# Which of the crystals with the zinc-blende structure has the required shear modulus

Problem: find one of 11 crystals with the zinc-blende structure with a shear modulus of 411.75 GPa, allowing 8.00 GPa. Calculations use LAK in VASP 6.6.1, one candidate at a time.

Values of volume per atom for the candidates, known from earlier calculations, are given in the table.

```json
[
  {"candidate": "SiSn", "volume per atom (Å³)": 28.4},
  {"candidate": "BAs", "volume per atom (Å³)": 14.1},
  {"candidate": "CdS", "volume per atom (Å³)": 26.7},
  {"candidate": "BP", "volume per atom (Å³)": 11.8},
  {"candidate": "BN", "volume per atom (Å³)": 6.0},
  {"candidate": "HgS", "volume per atom (Å³)": 27.6},
  {"candidate": "AlSb", "volume per atom (Å³)": 30.8},
  {"candidate": "SnC", "volume per atom (Å³)": 16.6},
  {"candidate": "GaAs", "volume per atom (Å³)": 23.9},
  {"candidate": "InN", "volume per atom (Å³)": 16.2},
  {"candidate": "SiC", "volume per atom (Å³)": 10.4}
]
```

In earlier results for crystals with the zinc-blende structure, crystals with a larger volume per atom mostly have a lower shear modulus. This rule, which applies to crystals with the zinc-blende structure, directs the search.

A first calculation, for SiSn, yields a shear modulus of 43.32 GPa.

The result is below target, so a smaller volume per atom is called for. BN has 6.0 Å³ and comes out at 410.77 GPa.

Since this agrees with the target 411.75 GPa, the crystal sought has been found.